For Si5PbC6 (P3m1), the question is which biaxial strain in the (0001) plane gives a density of 5.234 g/cm³ within 0.020 g/cm³. Each run is an LDA calculation in CP2K 2026.2. The answer is limited to the computed settings, which are -3.6, -2.4, -1.2 and 0 %.

The search begins at -3.6 % with a result of 5.570 g/cm³.

The last result is too high. As stretching a crystal usually lowers its density, the next candidate is -2.4 %, whose run gives 5.453 g/cm³.

The last two results, joined by a straight line, point to about -0.2 %. At 0 %, the nearest setting, the result is 5.223 g/cm³.

The result meets the target of 5.234 g/cm³ within the tolerance. The search is complete.

The table below gives every run in the order it was made.

| strain (%) | density (g/cm³) |
|---|---|
| -3.6 | 5.570 |
| -2.4 | 5.453 |
| 0 | 5.223 |